## Determination of the biaxial strain in the (001) plane at which ZrSiO4 (I4_1/a) attains a target band gap

It was to be determined at which biaxial strain in the (001) plane the band gap of ZrSiO4 (I4_1/a) comes to 4.233 eV within 0.007 eV. Calculations were performed with GPAW at the PBE level. For this search, computations are limited to the settings -1, -0.5, 0, +0.5 and +1 %.

At +1 %, a value of 4.089 eV was obtained in the first run. A value below the target was obtained in the first run, which used a setting at one end of the range. The search is therefore continued on the one remaining side, with +0.5 %. The result is 4.129 eV.

A straight line through the last two runs reaches the target at about −0.80 %. The nearest available setting, −1 %, was used next and gave 4.236 eV. The tolerance is met, and the search is concluded with three runs in total.